# Finding the pressure that gives ReMoS4 (P-6m2) the wanted lattice parameter a

We want to know at what pressure the lattice parameter a of ReMoS4 (P-6m2) comes to 3.146 Å, give or take 0.002 Å. To find out, we run rev-vdW-DF2 in VASP 6.6.1. The available settings are 0, 0.5, 1, 1.5 and 2 GPa. Nothing in between can be computed.

Starting at 0 GPa, we obtain 3.172 Å. We know that pressure usually shortens the lattice parameters. With the current value too high, that points towards 1 GPa, and the run there gives 3.154 Å.

Drawing a straight line through the last two results, the target lies near 1.44 GPa. The nearest available setting, 1.5 GPa, gives 3.146 Å. That is close enough to 3.146 Å, and the search ends after three runs.

The table below lists every run described above, in the order in which it was made.

| pressure (GPa) | a (Å) |
|---|---|
| 0 | 3.172 |
| 1 | 3.154 |
| 1.5 | 3.146 |